## A search through crystals that contain vanadium for a given volume per atom

Which of 11 crystals that contain vanadium has a volume per atom of 9.707 Å³, within 0.200 Å³? To find out, the volume per atom is calculated with revTPSS in VASP 6.6.1, one candidate at a time.

For every candidate, the mean atomic mass is known in advance and given in the following table.

```
candidate	mean atomic mass (u)
Zr2VC3 (P-3m1)	45
TaVN2 (P-6m2)	65
V2AlC (P6_3/mmc)	35
VW3Si4Ge4 (Imm2)	84
Ta2VC3 (I4/mmm)	75
Ti2VC3 (P-3m1)	30
VRu (CsCl type)	76
TiVCN (R3m)	31
TaVC (P3m1)	81
VSi2 (P6_222)	36
Ti2VMoSi4 (Pmmm)	44
```

The choice is guided by a trend seen in earlier results for crystals that contain vanadium: those with a higher mean atomic mass mostly have a larger volume per atom as well.

The first candidate is Ti2VMoSi4, and its volume per atom comes out at 13.787 Å³.

Being too high, the result points towards a lower mean atomic mass, so Ti2VC3 is tried next. Its mean atomic mass is 30 u, and it yields 9.642 Å³.

That falls inside the tolerance, so this is the crystal the search set out to find.